The question is which strain along [0001] under uniaxial stress gives Hg5Se4S (R3m) a volume per atom of 27.704 Å³, allowing a deviation of 0.020 Å³. I answer it with LAMMPS 22 Jul 2025, at the Stillinger-Weber level. The available settings are limited to -2, -1, 0, +1 and +2 %. No other settings can be run.

The first run, at -1 %, gives 27.390 Å³. So far the result is too low. It is known that stretching a crystal usually gives it more volume. This points me to 0 %, and that run gives 27.496 Å³. Drawing a straight line through the two latest results, I expect the target at roughly +2.0 %. The nearest setting I can use is +2 %. It gives 27.709 Å³. This is within the tolerance, so I stop here.

The following table collects the runs I have described, kept in the order I ran them.

```
strain (%)  volume per atom (Å³)
-1                        27.390
0                         27.496
2                         27.709
```